**Finding the biaxial strain in the (0001) plane that gives Ga4InN5 (R-3m) the wanted mean nearest-neighbour distance**

To find the biaxial strain in the (0001) plane that brings the mean nearest-neighbour distance of Ga4InN5 (R-3m) to 2.144 Å, within a tolerance of 0.001 Å, a sequence of PBEsol calculations was run with the unnamed code. Because runs can be performed only at -1, -0.5, 0, +0.5 and +1 %, the discussion that follows is confined to these settings.

The first run, at +1 %, gives 2.151 Å. The result so far was too high, and since stretching a crystal usually moves its atoms apart, the next run used +0.5 %, which gave 2.145 Å. This value is within the tolerance of the target, so no further runs were needed, and the search was complete after two runs.